At which strain along [001] under uniaxial stress does the density of HfNb2N3 (I4/mmm) equal 10.182 g/cm³, within 0.010 g/cm³? The question is answered by PET-MAD-S 1.6 calculations in UPET. The admissible settings for a run are limited to -2, -1, 0, +1 and +2 %.

Starting at 0 %, the calculation gives 10.045 g/cm³. At this stage the result was too low. It is known that stretching a crystal usually lowers its density. Accordingly, the search moved to −1 %, where the calculated value was 10.116 g/cm³. The straight line through the two most recent points crosses the target at about −1.9 %. A run at −2 %, the nearest available setting, gives 10.186 g/cm³. This satisfies the tolerance. In total the search comprised three runs.